Adjustment of pressure to obtain a prescribed band gap for Y8Te3SO8 (P4/mmm)

For Y8Te3SO8 (P4/mmm), the pressure is varied until the band gap comes within 0.005 eV of 1.118 eV, with each setting calculated in FLEUR at the PBE level. Prior to these calculations, all structures were relaxed with PBEsol. The available settings are limited to 0, 2, 4 and 8 GPa, and no runs are possible at other values.

Starting at 8 GPa, the first result is 1.184 eV.

Because the first run was placed at the end of the available range and its value was too high, the search is restricted to the settings on one side. The next run uses 2 GPa, and 1.101 eV is obtained.

The last two runs are joined by a straight line, which meets the target at roughly 3.2 GPa. A run at 4 GPa, the nearest available setting, yields 1.128 eV.

No setting meets the tolerance. The target of 1.118 eV lies between the results for the neighbouring settings 2 GPa and 4 GPa, but neither result is close enough. The closest is 4 GPa, with 1.128 eV. A straight line between the two results reaches the target at about 3.3 GPa.